We seek the pressure at which the band gap of SrO (CsCl type) reaches 2.705 eV within 0.006 eV, using calculations with PBEsol in Quantum ESPRESSO. Runs exist for 0, 5, 10, 15 and 20 GPa and for no other setting.

We start at 0 GPa, which gives 2.722 eV. The value from the first run, made at an extreme setting, exceeds the target. The search therefore moves to the settings on one side, starting with 5 GPa, which gives 2.708 eV. The target is met at 5 GPa, with 2.708 eV, after two runs.